This search looks for a crystal among 10 gallium-doped crystals whose substitution energy comes to -0.17 eV, to within 0.04 eV. Each is calculated in turn with PET-OMAD-S in UPET.

For each candidate, change in volume per atom is already known from earlier calculations:

```json
[
  {"candidate": "Si4Ge3C", "crystal structure": "P-43m", "defect": "Ga-doped, cell of 32 atoms", "change in volume (%)": 0.5},
  {"candidate": "Zr4AlCdC2", "crystal structure": "P-6m2", "defect": "Ga-doped, −0.75% biaxial strain in the (0001) plane, cell of 32 atoms", "change in volume (%)": -0.3},
  {"candidate": "Zn2CdO3", "crystal structure": "P3m1", "defect": "Ga-doped, cell of 24 atoms", "change in volume (%)": -2.2},
  {"candidate": "Al5Mo", "crystal structure": "P6_322", "defect": "Ga-doped, cell of 36 atoms", "change in volume (%)": 0.1},
  {"candidate": "In4AsP3", "crystal structure": "R3m", "defect": "Ga-doped, cell of 32 atoms", "change in volume (%)": -1.4},
  {"candidate": "CdNi3C", "crystal structure": "Pm-3m", "defect": "Ga-doped, cell of 40 atoms", "change in volume (%)": -0.7},
  {"candidate": "WSiGe", "crystal structure": "Cm", "defect": "Ga-doped, cell of 45 atoms", "change in volume (%)": 0.0},
  {"candidate": "Cd4Te2SeS", "crystal structure": "R3m", "defect": "Ga-doped, cell of 32 atoms", "change in volume (%)": -0.7},
  {"candidate": "Al2Cu", "crystal structure": "P-3m1", "defect": "Ga-doped, +2% biaxial strain in the (0001) plane, cell of 27 atoms", "change in volume (%)": 0.0},
  {"candidate": "Li3Au", "crystal structure": "Fm-3m", "defect": "Ga-doped, cell of 32 atoms", "change in volume (%)": -1.0}
]
```

Earlier results on gallium-doped crystals show a trend: where change in volume per atom is larger, substitution energy is mostly higher. Candidates are chosen with this in mind.

Ga-doped Si4Ge3C is run first and gives 0.10 eV. The result is above target, so Ga-doped WSiGe, with a smaller change in volume per atom of 0.0 %, is next. It gives -0.14 eV. This crystal meets the target within tolerance. The search stops here.